Finding the share of As replaced by Bi at which Cd2Ge2As3P (C2) reaches a given volume per atom

We wish to determine the share of As replaced by Bi for which Cd2Ge2As3P (C2) has a volume per atom of 24.4 Å³, allowing a tolerance of 0.3 Å³. Each trial is a calculation with PBEsol, carried out in VASP 6.6.1. The admissible settings for a run are 0, 33.3, 66.7 and 100 %. No other values can be treated.

We begin at 33.3 %, which yields 26.2 Å³. This is too high. With a single run the direction is not yet known, so a second run is made at 66.7 %. It gives 28.3 Å³. A linear estimate from the last two results places the target near 5 %. We therefore run at 0 %, the nearest setting available, and obtain 24.3 Å³. This agrees with the target within the tolerance, and the search concludes.